Finding a target minimum direct gap among crystals that contain sulfur

Question: which of these 15 crystals that contain sulfur reaches a minimum direct gap of 0.708 eV, within 0.100 eV? We answer it with LAK in VASP, one candidate per run. Structure relaxation was a separate step. It used another method, PBEsol. Below is the mean atomic mass of each candidate. These values are already known.

```
candidate	structure	mean atomic mass (u)
Mg2Cd2HgS5	R3m	63
Pb2SeS	P4mm	131
Si2Se3S	C2	54
SrSnS2	Pmm2	68
Ba3Zr2S7	I4/mmm	68
CdS	rock salt	72
BaSnC2S2N2Cl2	Pm	44
Zn2TeS	R3m	73
Cd2SeS	R-3m	84
NbCu3S4	P-43m	51
Na2PS3	C2/m	29
MgHg2S3	Pmn2_1	87
GaBiS3	P2_1/m	75
SrLi4CS	P-6m2	23
CdHgS2	R3m	94
```

Which candidate comes next? For crystals that contain sulfur, earlier results help. A higher mean atomic mass there mostly means a smaller minimum direct gap.

For GaBiS3, the first candidate, the minimum direct gap is 2.106 eV.

The value is above the target. So the next crystal should have a higher mean atomic mass. CdHgS2 has 94 u, and it gives 0.840 eV.

The result is too high. Next comes a crystal with a higher mean atomic mass. We take Pb2SeS (131 u) and get 0.778 eV.

This matches the target of 0.708 eV. The search ends here.